# Tuning the longitudinal speed of sound of ScIn2N3 (Cc) by share of In replaced by Al

The aim is to find the share of In replaced by Al that gives ScIn2N3 (Cc) a longitudinal speed of sound of 5.966 km/s, to within 0.200 km/s. Runs with MACE-MPA-0 in MACE settle the question. Runs are available only at the following settings: 0, 25, 50, 75 and 100 %.

A first run at 75 % yields 7.543 km/s.

Since the result lies above the target and one run says nothing about the trend, a second run is made at 25 %. It yields 6.056 km/s. That is within the tolerance, so the search ends here.